This entry determines, by LDA calculations in SIESTA, the biaxial strain in the (001) plane at which TaNbO5 (Pm) attains a band gap of 1.338 eV within 0.020 eV. I can only run calculations at the following settings: 0, +0.8, +1.6 and +2.4 %.

A first calculation at +2.4 % yields 1.297 eV. The first run used a setting at one end of the available range, and its result was too low. Only the settings on one side of it are left, so I run +1.6 % next. It gives 1.344 eV. This result lies close enough to 1.338 eV, and the search ends after two runs.